## Finding the strain along [001] under uniaxial stress that gives AlNi (CsCl type) a target Fermi velocity

Our aim is a Fermi velocity of 7.008 ×10⁵ m/s for AlNi (CsCl type), within 0.006 ×10⁵ m/s. The setting to vary is the strain along [001] under uniaxial stress, and each run is a PBEsol calculation in GPAW. Runs can be done at 0, +1.2, +2.4 and +3.6 %, but not at any setting in between or beyond.

We start at 0 % and get 7.035 ×10⁵ m/s.

The first run used the setting at one end of the range, and its value came out too high. That leaves only settings on one side, so the next run uses +1.2 %. It gives 7.011 ×10⁵ m/s. That falls close enough to 7.008 ×10⁵ m/s, and the search is done.